# Control of density in WS2 (R3m) by biaxial strain in the (10-10) plane

The aim is to find the biaxial strain in the (10-10) plane at which WS2 (R3m) has a density of 8.239 g/cm³, within 0.030 g/cm³. The density is calculated with GFN1-xTB in tblite. Calculations are available only at -2, -1, 0, +1 and +2 %.

At 0 %, the first run yields 8.101 g/cm³.

Given that stretching a crystal usually lowers its density and that the present value is too low, the next run uses -1 %. Its result is 8.239 g/cm³. This meets the target of 8.239 g/cm³ within the tolerance, and no further runs are needed.